Goal: find the strain along [1-100] under uniaxial stress at which the volume per atom of Mn2Cd2Te3Se (P3m1) reaches 25.57 Å³, within 0.01 Å³. Calculations with PBE in VASP 6.6.1. Only 0, +0.5, +1 and +1.5 % are open for calculation.

The starting run, at +0.5 %, yields 25.61 Å³. Current result: too high. Because stretching a crystal usually gives it more volume, 0 % is the setting to try next. The run gives 25.57 Å³. Close enough to the target of 25.57 Å³. Search finished.